At which pressure does the lattice parameter b of Ta3NbO10 (Amm2) reach 7.05 Å, within 0.01 Å? This was determined with PBEsol calculations in the unnamed plane-wave code. Only the settings 0, 1.5, 3 and 4.5 GPa were accessible in the calculations.

A value of 7.13 Å is obtained in the first run, at 0 GPa. Given that pressure usually shortens the lattice parameters, and that the value so far is too high, the next setting is 1.5 GPa. It gives 7.09 Å.

A linear estimate from the last two points puts the target near 3.0 GPa, so the next run is at 3 GPa, the closest available setting. It yields 7.05 Å. That is close enough to 7.05 Å, and the search concludes after three runs.